Worked example: searching crystals that contain antimony for a target maximum zone-centre phonon frequency without LO shift

Here is a search problem. Which of these 9 crystals that contain antimony has a maximum zone-centre phonon frequency without LO shift of 315 cm⁻¹ to within 8 cm⁻¹? We answer it with GPAW at the PBEsol level, one candidate after another. From earlier calculations we already know the volume per atom of every candidate:

```
candidate     structure  volume per atom (Å³)
GaInSb2            P3m1                 31.37
KCdSb            P4/nmm                 30.86
KCo2SbAs           I4mm                 20.51
MgPtSb     half-Heusler                 20.56
AlGaInSb3          Imm2                 30.55
Ca2BiSbO6          C2/m                 13.86
K3Sb              Fm-3m                 36.65
AlGaSbAs     I2_12_12_1                 25.75
BaCdSbF          P4/nmm                 25.08
```

Earlier results for crystals that contain antimony show that those with a larger volume per atom mostly have a lower maximum zone-centre phonon frequency without LO shift. We use this to guide the choice.

1. Our first calculation is for MgPtSb, and it gives a maximum zone-centre phonon frequency without LO shift of 241 cm⁻¹.
2. Since the result is too low, KCo2SbAs comes next. Its volume per atom of 20.51 Å³ is smaller. The calculation gives 317 cm⁻¹.

This crystal fits the target, and the search is done.